This section reports on a search among 9 crystals of space group Fm-3m that contain chlorine for one with a formation energy of -1.466 eV/atom, with a tolerance of 0.040 eV/atom. Each candidate is calculated in turn with RPBE in SIESTA.

The candidates and their mean nearest-neighbour distances, as known from earlier calculations, are summarised below.

| candidate | mean nearest-neighbour distance (Å) |
|---|---|
| Cs2LaTlCl6 | 3.1109 |
| Cs2CdHgCl6 | 2.9206 |
| Cs2LiLaCl6 | 2.9525 |
| Cs2LaAgCl6 | 3.0411 |
| ZrNbCl6 | 2.4668 |
| Rb2PtCl6 | 2.6608 |
| Cs2NaLaCl6 | 3.0501 |
| HfNbCl6 | 2.4714 |
| TiNbCl6 | 2.4257 |

Earlier results for crystals of space group Fm-3m that contain chlorine show that those with a larger mean nearest-neighbour distance mostly have a lower formation energy, and this guides the choice of candidates. The first candidate is Cs2CdHgCl6, whose formation energy comes out as -1.630 eV/atom. Since the value falls short of the target, the next candidate was chosen with a smaller mean nearest-neighbour distance. This is Rb2PtCl6, at 2.6608 Å, and the result was -1.459 eV/atom. This crystal meets the requirement, and the search is accordingly closed.